### Finding a suitable effective electron mass among crystals that contain tellurium

The question was which of 13 crystals that contain tellurium would reach an effective electron mass of 0.090 mₑ, to within 0.020 mₑ. To answer it, the effective electron mass was calculated for one candidate after another with r2SCAN+D3(BJ), using VASP 6.6.1.

Before the search, the band gap of each candidate was collected from earlier calculations:

| candidate | structure | band gap (eV) |
|---|---|---|
| GaIn3Te2SeS | Cm | 0.79 |
| BiSbTe2Se | Pm | 0.39 |
| Si2TeS3 | Cm | 2.16 |
| CdPbTe2 | R3m | 0.74 |
| Bi2As4Te8Se | Cm | 0.50 |
| Ag2TeO3 | Pma2 | 1.67 |
| In3TeSeS | Cm | 0.91 |
| TeSe11 | C2 | 0.96 |
| Bi3SbTe3SeS2 | Cm | 0.45 |
| BiAsTe2Se | R3m | 0.43 |
| In4TeSeS2 | P3m1 | 0.61 |
| GaInTeSe | P6_3mc | 0.36 |
| TeH2C6S2I2 | P-1 | 0.65 |

For crystals that contain tellurium, earlier results had shown that a larger band gap mostly went with a larger effective electron mass. The next candidate was chosen with this in mind.

1. The first candidate was TeSe11, with a calculated effective electron mass of 0.215 mₑ.
2. This was too high, so a crystal with a smaller band gap was chosen next: CdPbTe2, whose band gap was 0.74 eV. It gave 0.293 mₑ.
3. Contrary to the rule of thumb, the result for CdPbTe2 was further from the target. So the band gap was not all that counted, and I carried on with the search. To bring the value down, a candidate with a smaller band gap was needed. The choice was BiSbTe2Se, at 0.39 eV, and its result was 0.172 mₑ.
4. Because the result was too high, the search turned to a smaller band gap. GaInTeSe, with a band gap of 0.36 eV, gave 0.109 mₑ.

This was the crystal that was being looked for, so the search ended.